Goal: find the biaxial strain in the (10-10) plane at which Hf3N2 (R3m) has a density of 13.22 g/cm³ within 0.02 g/cm³, using CHGNet 0.3.0 calculations in the chgnet package. Sampling is restricted to -1.6, -0.8, 0, +0.8 and +1.6 %, with nothing in between.

At 0 %, the first run gives 13.30 g/cm³.

The value so far is too high. Since stretching a crystal usually lowers its density, the next run moves to +1.6 %, which gives 13.13 g/cm³.

Following a straight line through the last two runs leads to about +0.75 %. At +0.8 %, nearest to that, the result is 13.21 g/cm³.

This falls within the tolerance, so the search for 13.22 g/cm³ ends with three runs.